## Which biaxial strain in the (001) plane brings Al3GaIn2N6 (Cm) to the set band gap

The question is at which biaxial strain in the (001) plane the band gap of Al3GaIn2N6 (Cm) comes to 2.525 eV, within 0.004 eV. It is settled by HSE06@PBE calculations run in GPAW 26.7.0. Before these runs, all structures were relaxed using PBE. We can run at -1.5, -0.75, 0, +0.75 and +1.5 %, nothing in between.

At −0.75 % the result is 2.571 eV. The value is above the target. A single run says nothing about direction, so 0 % is tried as well and gives 2.550 eV. By a straight line through the last two points, the target lies at about +0.89 %. The run at +0.75 %, the closest setting available, gives 2.524 eV. This is within the tolerance, so the search ends.